This section determines the biaxial strain in the (11-20) plane for which the volume per atom of AlP (NiAs type) is 15.63 Å³ within 0.02 Å³. All runs use PET-OMAD-S in UPET 0.3.1. Runs are available at -2.25, -1.5, -0.75 and 0 % and at no intermediate or further settings.

The first calculation is done at 0 % and gives 15.89 Å³.

So far the result is too high. From physics, stretching a crystal usually gives it more volume. Accordingly, -1.5 % was run next, and it gave 15.64 Å³.

This meets the target within the tolerance. The search stops here, with two runs made in total.